Which of 12 crystals that contain yttrium has a band gap of 0.97 eV, within 0.20 eV? The band gap is calculated with r2SCAN in GPAW, one candidate at a time. Structures were not relaxed with the method used here but earlier, with PBEsol.

Below, the known mean atomic mass of each candidate is listed:

```
candidate           mean atomic mass (u)
YGa2InO6 (P-3m1)                      44
YAlGa2O6 (R3)                         35
YScInN3 (I4mm)                        48
Y2GaInSe6 (P-6m2)                     84
Y3PbC (Pm-3m)                         97
KYHf2Se6 (Amm2)                       96
CsYF4 (R-3m)                          50
YSc2AlO6 (P-6m2)                      30
LaYO3 (P3m1)                          55
YInO3 (R3c)                           50
CaYScTe2Se2 (P2/m)                    84
Y2O3 (R-3c)                           45
```

Among crystals that contain yttrium, earlier results show that a higher mean atomic mass mostly goes with a smaller band gap. We use this to choose the next candidate.

First, Y3PbC is calculated, giving 0.00 eV. Since the result is too low, we pick a crystal with a lower mean atomic mass, namely CaYScTe2Se2 (84 u), and get 0.90 eV. The search among the candidates therefore ends with this crystal, whose result lies within the tolerance.